This entry determines the biaxial strain in the (010) plane at which W2MoSi6 (C2/m) attains a maximum zone-centre phonon frequency without LO shift of 405 cm⁻¹, within a tolerance of 1 cm⁻¹. The calculations use MACE-MPA-0 and were run in MACE. It should be understood that results can be obtained solely at -1, -0.5, 0, +0.5 and +1 %.

The search begins at 0 %, where the value obtained is 399 cm⁻¹. The value falls short of the target. One run alone does not indicate the direction of change, so a further run follows at +1 %, giving 388 cm⁻¹. A linear estimate from the last two results places the target near -0.55 %. The run is therefore made at -0.5 %, the closest setting available, and yields 405 cm⁻¹. The deviation from the target is within the tolerance, and the search ends here.

The following table gives all runs in the order in which they were made.

```
strain (%)	max. phonon at Γ, no LO shift (cm⁻¹)
0	399
1	388
-0.5	405
```